## Finding the biaxial strain in the (001) plane at which CaF2 (fluorite) reaches a target mean nearest-neighbour distance

For CaF2 (fluorite), we look for the biaxial strain in the (001) plane that gives a mean nearest-neighbour distance of 2.362 Å within 0.002 Å. Each run is a calculation with PET-OMat-S in UPET 0.3.1. Only the settings -3, -2, -1 and 0 % can be used in the calculations.

The first run, at 0 %, gives 2.389 Å. Because the current value is too high and stretching a crystal usually moves its atoms apart, the setting is moved accordingly. The run at -1 % gives 2.377 Å.

A straight line through the last two runs reaches the target at about -2.2 %. The nearest available setting is -2 %, which gives 2.366 Å. The direction is correct, yet the step was too small. We proceed to -3 % and obtain 2.355 Å. Although the target of 2.362 Å lies between the results for -3 % and -2 %, which are adjacent among the available settings, neither is close enough. Setting -2 % comes closest, with 2.366 Å. Interpolating linearly, the target would be reached at about -2.4 %.

A complete list of the runs, given in the order in which they were performed, appears in the table below.

| strain (%) | mean nearest-neighbour distance (Å) |
|---|---|
| 0 | 2.389 |
| -1 | 2.377 |
| -2 | 2.366 |
| -3 | 2.355 |